The density of ZrTi2N3 (P2/m) depends on the strain along [010] under uniaxial stress. We look for the strain along [010] under uniaxial stress at which it equals 6.177 g/cm³, within 0.006 g/cm³. All runs use PET-OMAD-S in UPET. The allowed settings are -2.4, -1.2, 0, +1.2 and +2.4 %, and no others.

Start with a run at 0 %. This gives 6.222 g/cm³. The value so far is too high. We know that stretching a crystal usually lowers its density. This tells us which side to search. The next setting is +2.4 %, and it gives 6.160 g/cm³. From the last two points, a straight line predicts the target at roughly +1.7 %. We choose +1.2 %, which is closest. The result is 6.191 g/cm³. We cannot hit 6.177 g/cm³ with any available setting. The two neighbours +1.2 % and +2.4 % bracket it, but both fall outside the tolerance. The closer one is +1.2 %, which gives 6.191 g/cm³. By linear interpolation, the target corresponds to about +1.7 %.

All runs from this exercise are collected in the following table. The order is the order of calculation.

| strain (%) | density (g/cm³) |
|---|---|
| 0 | 6.222 |
| 2.4 | 6.160 |
| 1.2 | 6.191 |